Using LAK in VASP, we calculate the volume per atom of NaLiBrCl (R3m) at several settings of the pressure, looking for the one that gives 20.3 Å³ within 0.1 Å³. Runs are available at 0, 0.5, 1 and 1.5 GPa and at no other settings.

We start at 0 GPa and get 21.2 Å³. The result is too high, and pressure lowers the volume per atom. Following that, we choose 0.5 GPa for the next run and obtain 20.9 Å³. A straight line through the last two runs reaches the target at about 1.50 GPa. The nearest available setting is 1.5 GPa, which gives 20.4 Å³. That result is close enough to 20.3 Å³, and we can stop.